The question addressed is which of 12 crystals of space group Pm has a mean nearest-neighbour distance of 2.4744 Å, within 0.0200 Å. The mean nearest-neighbour distance is calculated one candidate at a time with MACE-MPA-0 in MACE 0.3.16.

The table below lists the known mean atomic mass of each candidate.

```
candidate   mean atomic mass (u)
HfTi2IrSi4                 72.35
CoPtSiGe                   88.68
Fe2Ni4PdPt                 81.00
YScInN3                    48.45
ZrSi5N8                    24.55
CoPd5Si2Ge                 79.98
Zr2TiNbSi4                 54.45
Mn2ZnCdTe4                 99.76
GeSn6C                     99.61
Mg3CdCu4O8                 35.47
Si7Pb                      50.47
Ni6PtIrSi8                 60.26
```

In choosing candidates, use is made of earlier results for crystals of space group Pm, in which a larger mean nearest-neighbour distance was mostly found where the mean atomic mass was higher.

1. A first calculation was made for YScInN3, giving 2.3110 Å.
2. Since the result was too low, Ni6PtIrSi8 was chosen next for its higher mean atomic mass of 60.26 u. A value of 2.3101 Å was obtained.
3. Contrary to the rule of thumb, Ni6PtIrSi8 gave a value further from the target, which shows that the mean atomic mass does not decide the matter alone. The search was then continued. Since the result was too low, HfTi2IrSi4 was chosen next for its higher mean atomic mass of 72.35 u. A value of 2.4860 Å was obtained.

The result matches the target, 2.4744 Å, and this crystal is accepted. The search is completed after three runs.